The change in volume per atom of 11 gallium-doped crystals that contain nitrogen is calculated one by one with r2SCAN in the unnamed code until one comes to 0.70 % within 0.10 %.

The table lists the distance to the site's neighbours of every candidate, taken from earlier calculations.

```
candidate  crystal structure                      defect  mean distance to neighbours (Å)
SiGe5N8                   Pm  Ga-doped, cell of 28 atoms                            1.893
BeSiN2                Pna2_1  Ga-doped, cell of 64 atoms                            1.894
ZnSiN2                 I-42d  Ga-doped, cell of 40 atoms                            2.002
Sc6In2CN               Fm-3m  Ga-doped, cell of 40 atoms                            3.142
CN                      Pnnm  Ga-doped, cell of 64 atoms                            1.777
Ti2AlN              P6_3/mmc  Ga-doped, cell of 32 atoms                            2.894
NbN                NiAs type  Ga-doped, cell of 48 atoms                            2.272
Mg3BN3              P6_3/mmc  Ga-doped, cell of 56 atoms                            1.732
Sc3InN                 Pm-3m  Ga-doped, cell of 35 atoms                            3.110
SiGeSnN4              P2_1/m  Ga-doped, cell of 28 atoms                            1.920
HfSiN2O                 P2_1  Ga-doped, cell of 30 atoms                            1.884
```

Among gallium-doped crystals that contain nitrogen, a larger distance to the site's neighbours has mostly gone with a smaller change in volume per atom in earlier results. The choice of the next candidate relies on this, within gallium-doped crystals that contain nitrogen only.

Starting with Ga-doped CN, the calculated change in volume per atom is 3.44 %. This is too high, so a crystal with a larger distance to the site's neighbours is next: Ga-doped Ti2AlN, with 2.894 Å. It gives -0.16 %. The next candidate, Ga-doped NbN, has a smaller distance to the site's neighbours of 2.272 Å and gives 0.00 %. Below target, so a smaller distance to the site's neighbours is needed. Ga-doped ZnSiN2, at 2.002 Å, gives 0.96 %. The search did not find the wanted crystal. Its distance to the site's neighbours should fall between 2.002 Å and 2.272 Å, going by the rule followed and the results from four runs. No candidate left untried lies in that interval. The closest result was for Ga-doped ZnSiN2, with 0.96 %.